## Screening crystals that contain titanium for a chosen density

We are looking for a density of 12.769 g/cm³, within 0.400 g/cm³, among 13 crystals that contain titanium. The density is calculated for one crystal at a time, with PBE in the unnamed code. The candidates and their known mean atomic mass are as follows.

```
candidate         structure  mean atomic mass (u)
TiW2              CdI2 type                   139
Ti3Mo2Te3              P4mm                    90
Hf3TiO3              P4/mmm                    90
TiCuF4                P-42m                    31
SrTiO3     cubic perovskite                    37
TiTa2                  Immm                   137
TiTe                 P6/mmm                    88
TiNbTe3               P-31m                   105
Zr4TiC5                C2/c                    47
Ti2Te2S                R-3m                    77
Zr2TiN3              I4/mmm                    45
Ti5WN6                P-3m1                    42
Ti3Al2                Pm-3m                    40
```

This trend holds for crystals that contain titanium in earlier results: a higher mean atomic mass mostly comes with a higher density. It helps us decide which candidate to try.

We start with Hf3TiO3, which gives 7.759 g/cm³.

Being below the target, the result points to a higher mean atomic mass. For TiTa2 (mean atomic mass 137 u), the calculation gave 12.541 g/cm³.

That matches the target of 12.769 g/cm³, so the search ends with this crystal.